The task is to pick out, among 10 films with (0001) faces, one with an ionisation energy of 6.567 eV, within 0.080 eV. Each candidate is calculated in turn with LDA in SIESTA. The crystal structures used here had previously been brought to equilibrium with PBEsol. The table below gathers the band gap of each candidate, taken from earlier calculations.

| candidate | crystal structure | film | band gap (eV) |
|---|---|---|---|
| Ge3N4(0001) | – | 8 Å, N at the surface | 0.675 |
| Ge15As2N18(0001) | – | 8 Å, As at the surface | 0.806 |
| Ge15Sb2N18(0001) | – | 8 Å, Sb at the surface | 0.711 |
| Ga2O3(0001) | R-3c | 9.0 Å | 2.842 |
| ScInO3(0001) | R-3 | 9.6 Å | 3.017 |
| GaInO3(0001) | R-3 | 18.8 Å | 1.729 |
| SiO2(0001) | P3_221 | 5.5 Å | 3.591 |
| MgGeO3(0001) | R-3 | 13.8 Å | 3.753 |
| InCu3O2(0001) | R-3m | 13.0 Å | 0.320 |
| Si7S2O12(0001) | – | 13 Å, S at the surface | 2.844 |

Among films with (0001) faces, the band gap and the ionisation energy tend to rise together in earlier results, so a larger band gap points to a higher ionisation energy. This helps decide where to look.

The calculation begins with Ge15Sb2N18(0001) and returns 5.204 eV. That is too low, so the next candidate should have a larger band gap: Ga2O3(0001), with 2.842 eV. It gives 7.239 eV. Drawing a straight line through the two latest results suggests a band gap of roughly 2.138 eV. The nearest remaining candidate is GaInO3(0001), at 1.729 eV, which yields 6.578 eV. The result sits close enough to the target to settle the matter, and the search ends with this crystal after three runs.